Problem: from 12 crystals that contain nitrogen, find a crystal with a maximum zone-centre phonon frequency without LO shift of 706.98 cm⁻¹ (tolerance 5.00 cm⁻¹). The maximum zone-centre phonon frequency without LO shift is computed with PET-OMAD-S in UPET 0.3.1 for one candidate at a time.

Earlier calculations give the following values of mean nearest-neighbour distance for the candidates.

| candidate | mean nearest-neighbour distance (Å) |
|---|---|
| ZrTa2N3 (P-62m) | 2.141 |
| Hf3CN2 (C2/m) | 2.247 |
| Sc4GaInN6 (Cm) | 2.191 |
| Al2InN3 (I-4m2) | 1.948 |
| YSc2N3 (Immm) | 2.254 |
| HfTiN2 (P4/nmm) | 2.099 |
| Cd2SiGeN4 (P2_1) | 1.898 |
| ScGa5N6 (Cm) | 1.954 |
| LuScGaN3 (I4mm) | 2.140 |
| Sc2ZrS2N2 (P-6m2) | 2.338 |
| Sc3AlN4 (I4/mmm) | 2.146 |
| InAlN2 (P3m1) | 1.980 |

For crystals that contain nitrogen, earlier results suggest that a larger mean nearest-neighbour distance usually comes with a lower maximum zone-centre phonon frequency without LO shift, so the choice follows that trend.

First, ScGa5N6 is calculated, with a maximum zone-centre phonon frequency without LO shift of 690.41 cm⁻¹.

The last value is too low. Choosing a smaller mean nearest-neighbour distance leads to Al2InN3, with a mean nearest-neighbour distance of 1.948 Å, which gives 706.74 cm⁻¹.

Since this value is within the tolerance of the target, the crystal is the one sought, found after two runs.